### Tuning the density of FeNiB2 (Amm2) by biaxial strain in the (001) plane

We search for the biaxial strain in the (001) plane that brings the density of FeNiB2 (Amm2) to 7.37 g/cm³, with a tolerance of 0.01 g/cm³. Each run uses PBEsol in VASP 6.6.1. The choice of settings is limited to -1.5, -1, -0.5 and 0 %.

The first run, at 0 %, gives 7.28 g/cm³. So far the result is too low. We know that stretching a crystal usually lowers its density. This points to -0.5 % as the next setting, which gives 7.33 g/cm³. The last two runs define a line that meets the target near -0.90 %. Running at -1 %, the nearest setting, gives 7.37 g/cm³. The deviation from the target of 7.37 g/cm³ is within the tolerance, so no further runs are needed.